# Determination of the biaxial strain in the (001) plane that gave SiGeO4 (Cmmm) the wanted minimum direct gap

Calculations with GLLB-SC in GPAW were run to find the biaxial strain in the (001) plane that brought the minimum direct gap of SiGeO4 (Cmmm) to 5.8 eV within 0.1 eV. The geometries used were taken from prior relaxations with PBEsol. No runs could be made outside the settings -2.25, -1.5, -0.75 and 0 %.

The search started at 0 %, which gave 5.4 eV.

Since the first run was already at the limit of the range and gave too low a value, the remaining settings all lay in one direction. -1.5 % was selected next. Result: 5.6 eV.

The last step went the right way but not far enough, so the next run was at -2.25 %. It gave 5.8 eV.

That value lay within the tolerance, and the search was closed.